# Matching a wanted maximum zone-centre phonon frequency without LO shift within crystals that contain silicon

Which of 13 crystals that contain silicon has a maximum zone-centre phonon frequency without LO shift of 440.6 cm⁻¹, within 20.0 cm⁻¹? Candidates are calculated one at a time, using GFN1-xTB in tblite. Each candidate's mean atomic mass is listed below. No calculation is needed for it.

| candidate | structure | mean atomic mass (u) |
|---|---|---|
| SiGe3 | P-6m2 | 61.5 |
| SiGe4Sn | C2 | 72.9 |
| SiGe4Sn5 | R3m | 91.2 |
| SiGe7 | Amm2 | 67.1 |
| Si7Ge3Sn2 | Cm | 54.3 |
| Si7SnC8 | F-43m | 25.7 |
| Si5Ge2Sn3 | R3m | 64.2 |
| Si3Ge4Sn | Amm2 | 61.7 |
| SiSn3 | P6_3mc | 96.1 |
| Si5Ge3Sn2 | Cm | 59.6 |
| Si2Ge3Sn | I-4m2 | 65.5 |
| Si5Ge6Sn | Pm | 57.9 |
| HfSi4GeN8 | R3m | 34.0 |

For crystals that contain silicon, mean atomic mass and maximum zone-centre phonon frequency without LO shift tend to move in opposite directions. Earlier results show a higher mean atomic mass mostly paired with a lower maximum zone-centre phonon frequency without LO shift. This steers the choice.

1. The first candidate is SiSn3. Its maximum zone-centre phonon frequency without LO shift comes out at 346.6 cm⁻¹.
2. The value lies below the target. A candidate with a lower mean atomic mass is needed. SiGe4Sn5, at 91.2 u, gives 357.6 cm⁻¹.
3. The linear estimate calls for a mean atomic mass near 54.2 u. The closest remaining candidate is Si7Ge3Sn2, with 54.3 u. The result is 453.7 cm⁻¹.

This crystal meets the target of 440.6 cm⁻¹. The search stops.